The aim of this search is to find the pressure at which the Fermi velocity of NbWMo (P3m1) reaches 8.002 ×10⁵ m/s, within 0.010 ×10⁵ m/s. Each run is a PBE calculation in CP2K. No run can be made at settings other than 0, 2, 4 and 6 GPa.

A first run is made at 0 GPa. It gives 7.798 ×10⁵ m/s. With the first run at the edge of the available settings already too low, the search can only continue in one direction. It proceeds to 2 GPa, where the result is 7.866 ×10⁵ m/s.

The last two results define a straight line that reaches the target at about 6.0 GPa. Since the closest setting available is 6 GPa, the next run uses it and gives 7.998 ×10⁵ m/s. This value matches 8.002 ×10⁵ m/s within the tolerance, which ends the search.